To find the strain along [111] under uniaxial stress that gives HfNiSn (half-Heusler) a mean nearest-neighbour distance of 2.55 Å within 0.01 Å, I ran a series of PBE calculations with VASP 6.6.1. I could run the calculations only at the following settings: -4.5, -3, -1.5 and 0 %.

My first calculation was made at 0 % and gave 2.65 Å.

It is known that stretching a crystal usually moves its atoms apart. Because the current value was too high, this pointed to -1.5 % as the next setting, and the run there gave 2.61 Å.

Going further in the same direction, to -4.5 %, gave 2.55 Å.

With this value inside the tolerance, I ended the search, having made three runs.